Question: at which biaxial strain in the (100) plane does the volume per atom of Sc2AlGaO6 (Cm) reach 11.54 Å³, within 0.02 Å³? We answer it with calculations using PET-OMat-S in UPET 0.3.1. The available settings are 0, +1.2, +2.4 and +3.6 %. There are no runs at any other setting.

The first run is at +2.4 % and gives 11.68 Å³.

We know that stretching a crystal usually gives it more volume. With the current value too high, that points to +1.2 %, and the run there gives 11.53 Å³. Inside the tolerance. The search finishes after two runs.